# Tuning the density of MnNi (Amm2) through the pressure

For MnNi (Amm2), the pressure is varied until the density reaches 8.80 g/cm³ within 0.03 g/cm³, with each run calculated by PBEsol in VASP. The choice is limited to 0, 5, 10 and 15 GPa, because runs were possible only at these settings.

Starting at 5 GPa gives a value of 9.06 g/cm³.

Up to this point the value was too high. It is known that pressure raises the density, so the search moved to 0 GPa and obtained 8.81 g/cm³.

The difference from the target is within the tolerance, and the search was complete after two runs.